Goal: a mean nearest-neighbour distance of 2.9396 Å for MgTe (rock salt), within 0.0010 Å, by tuning the strain along [111] under uniaxial stress. Calculations: PBE+D3(BJ) in GPAW. Runs are possible at -2, -1, 0, +1 and +2 % and at no other setting.

At 0 % the result is 2.9345 Å.

So far the result is too low. I know that stretching a crystal usually moves its atoms apart, so the next setting to try was +1 %. It gave 2.9396 Å. Good enough: the result is within tolerance, and I made two runs in total.